The Fermi velocity of GeSn2C (P3m1) should reach 3.996 ×10⁵ m/s within 0.010 ×10⁵ m/s. The strain along [0001] under uniaxial stress is varied to find the point. Method: PBE, program: GPAW 26.7.0. Calculations can be done for -1, 0, +1 and +2 % and for no other settings.

The search starts at 0 %, which gives 3.816 ×10⁵ m/s. This is too low. One run does not show which way to go, so a second run is made at -1 %. It gives 3.737 ×10⁵ m/s. A straight line through the last two runs reaches the target at about +2.3 %. The nearest available setting is +2 %. It gives 4.001 ×10⁵ m/s. The target was 3.996 ×10⁵ m/s. This result is within the tolerance. No further runs are needed.